Aim: find the strain along [100] under uniaxial stress at which Ge2SiN4 (P2_1/m) has a uniaxial stress of 2.040 GPa, within 0.400 GPa. Calculations with PBEsol in GPAW 26.7.0. Runs can be set up at -2, -1, +1 and +2 %. Intermediate settings are not possible.

Starting at +2 %, the result is 4.588 GPa.

So far the value is too high. The next run uses +1 %, chosen because more stretching needs more tensile stress. It gives 2.266 GPa.

The target was 2.040 GPa, and this result is within tolerance. Done.